The question is at which share of Ru replaced by Rh the density of AlRu (CsCl type) reaches 7.85 g/cm³, within 0.01 g/cm³. Calculations with PBE in VASP answer it. Calculations are available only at 0, 33.3, 66.7 and 100 %, so the answer must be chosen from these settings.

A first calculation at 33.3 % yields 7.91 g/cm³.

The result lies above the target, but one run cannot tell which way the setting should move. A run at 66.7 % gives 7.97 g/cm³.

That step moved away from the target. The search therefore turns to the other side, at 0 %, and obtains 7.85 g/cm³.

The target of 7.85 g/cm³ is thereby reached within the tolerance, after three runs in total.